Searching among crystals of three elements for a given volume per atom

With PET-OMat-S in UPET 0.3.1, the volume per atom of 11 crystals of three elements is calculated in turn to find one within 0.800 Å³ of 30.906 Å³.

For all candidates the mean atomic mass is known beforehand:

| candidate | structure | mean atomic mass (u) |
|---|---|---|
| Ta2WN3 | P-6m2 | 97.96 |
| Mg3Cd3As4 | P-42m | 70.98 |
| V3Cr3Ga2 | Pmm2 | 56.03 |
| Cr3GeO8 | Pmmm | 29.72 |
| Ag2IBr | P4/mmm | 105.64 |
| Ba2TeS | R-3m | 108.58 |
| TaNbRu2 | P4/mmm | 119.00 |
| Fe5NiC2 | C2 | 45.24 |
| Nb2SiC | Pmmn | 56.48 |
| Ca3Te2Se | P-6m2 | 75.73 |
| KMgAs | P4/nmm | 46.11 |

In earlier results for crystals of three elements, mean atomic mass and volume per atom mostly rise together, a higher mean atomic mass coming with a larger volume per atom. The next candidate is chosen accordingly.

The first result, for Ba2TeS, is 38.735 Å³.

This is above the target. A candidate with a lower mean atomic mass should help, and Ca3Te2Se has one, at 75.73 u. Its result is 30.968 Å³.

Being close enough to 30.906 Å³, this crystal ends the search.